The aim was to find which of 12 crystals that contain lithium had an effective hole mass of 0.92 mₑ, within 0.06 mₑ. The effective hole mass was calculated for one candidate at a time with r2SCAN+D3(BJ) in VASP. The minimum direct gap of each candidate was known from earlier calculations and is listed below.

```
candidate  structure  minimum direct gap (eV)
LiAgCl2         R-3m                      3.6
LiGeBS4          I-4                      3.4
LiGeBSe4         I-4                      2.6
NaLiC2          Imm2                      3.8
LiSbSe2         R-3m                      0.9
LiSbTe2         R-3m                      1.0
LiNbSe2O7       Cmcm                      2.8
LiCl       rock salt                      7.7
LiHO          P4/nmm                      5.1
LiAuCl2         R-3m                      2.0
Li2Bi2SO3       Imm2                      2.1
LiLa4AuO8       Cmmm                      2.1
```

The choice of the next candidate was guided by earlier results for crystals that contain lithium: in these, a larger minimum direct gap was mostly found together with a larger effective hole mass.

1. The search started from LiLa4AuO8, which gave 4.51 mₑ.
2. The result was above the target, and the next candidate was chosen with a smaller minimum direct gap. This was LiSbSe2 (0.9 eV), which gave 0.66 mₑ.
3. A straight line through the last two results put the target at a minimum direct gap of about 1.0 eV. Of the crystals left, LiSbTe2 came nearest (1.0 eV), and it gave 0.59 mₑ.
4. For LiSbTe2, the value moved the wrong way despite the rule of thumb, which showed that the minimum direct gap was not the only factor. The search was continued. To raise the value, a larger minimum direct gap was needed. LiAuCl2, with a minimum direct gap of 2.0 eV, came next and gave 0.89 mₑ.

This crystal met the target of 0.92 mₑ and was therefore the one sought.